The question is at which biaxial strain in the (001) plane the volume per atom of CuWO4 (P-1) reaches 11.973 Å³, within 0.020 Å³. Calculations with PET-OMat-S in UPET are used to answer it. No settings other than -1.2, 0, +1.2 and +2.4 % can be run.

Starting at +2.4 %, the calculation returns 12.114 Å³. So far the value is too high. The relevant fact is that stretching a crystal usually gives it more volume. Accordingly, +1.2 % is tried next. Its result is 11.970 Å³.

The target of 11.973 Å³ is thus met within the tolerance. The search ends after two runs. An interpolation between the runs places the exact value of 11.973 Å³ near +1.23 %.